The mean nearest-neighbour distance of WMoTe3Se (P3m1) depends on the biaxial strain in the (0001) plane. The setting at which it reaches 2.6783 Å, within 0.0006 Å, is located here by calculations with rev-vdW-DF2 in VASP. Only the settings -1, -0.5, 0, +0.5 and +1 % are accessible to calculation.

The first run, at 0 %, gives 2.6751 Å.

The next run uses +0.5 % and gives 2.6784 Å. This setting was chosen because the value so far was too low, and stretching a crystal usually moves its atoms apart.

The result is thus close enough to the target, and the search is complete after two runs.

An interpolation between the runs places the exact value of 2.6783 Å at approximately +0.485 %.